Films with (10-10) faces that contain oxygen: search for a prescribed electron affinity

Calculations with PBEsol in the unnamed plane-wave code are carried out on 11 films with (10-10) faces that contain oxygen, one at a time, to find one with an electron affinity of 4.03 eV, within 0.10 eV.

For all candidates, the mean nearest-neighbour distance has already been calculated. The values are collected below.

```
candidate	crystal structure	film	mean nearest-neighbour distance (Å)
Si5S2O8(10-10)	–	7 Å, S at the surface	1.7001
Mg3Zn2CdO6(10-10)	P31m	5.0 Å	1.9155
ZrGe2O6(10-10)	P-31m	12.7 Å	1.8682
Si5Se2O8(10-10)	–	7 Å, Se at the surface	1.7412
MgZnO2(10-10)	R-3m	3.5 Å	1.9766
MgO(10-10)	P6_3/mmc	12.1 Å	1.9957
Mg3ZnO4(10-10)	–	12 Å, Zn at the surface	1.9921
AlInO3(10-10)	P6_3/mmc	8.5 Å	1.9053
AlInCu2O4(10-10)	P-3m1	5.3 Å	1.8648
LaYO3(10-10)	R32	6.9 Å	2.1867
Mg2Zn3CdO6(10-10)	P31m	5.0 Å	1.9196
```

For films with (10-10) faces that contain oxygen, previous results indicate that the electron affinity is mostly smaller where the mean nearest-neighbour distance is larger. The next candidate is chosen on this basis.

The first calculation is carried out for Si5Se2O8(10-10) and yields an electron affinity of 4.70 eV. The target has been exceeded, which calls for a larger mean nearest-neighbour distance. The next candidate is AlInCu2O4(10-10), with 1.8648 Å, and the result is 4.36 eV. A linear estimate from the two most recent results puts the target near a mean nearest-neighbour distance of 1.9848 Å. The nearest remaining candidate is Mg3ZnO4(10-10) (1.9921 Å), which yields 3.69 eV. A straight line through the last two results places the target at a mean nearest-neighbour distance of about 1.9275 Å. Of the remaining candidates, Mg2Zn3CdO6(10-10) comes closest, at 1.9196 Å, and gives 3.95 eV. This is the crystal that was sought, and the search concludes here.